## Finding the share of Al replaced by Nb that gives AlRu (CsCl type) a chosen lattice parameter a

At which share of Al replaced by Nb does the lattice parameter a of AlRu (CsCl type) reach 3.002 Å within 0.002 Å? Determined by calculations with r2SCAN in VASP 6.6.1. Only the settings 0, 6.25, 12.5 and 25 % are available for runs.

First run at 12.5 % gives 3.007 Å. The result is too high, but a single run does not give the direction. At 25 %: 3.030 Å. That step moved away from the target. At 0 %, on the other side, the result is 2.982 Å. The target lies between the results at 0 % and 12.5 %, so next 6.25 %: 2.995 Å. The available settings cannot reach 3.002 Å within tolerance. It falls between the results for the neighbours 6.25 % and 12.5 %, of which 12.5 % is nearer at 3.007 Å. Linear interpolation suggests a setting of about 9.9 %.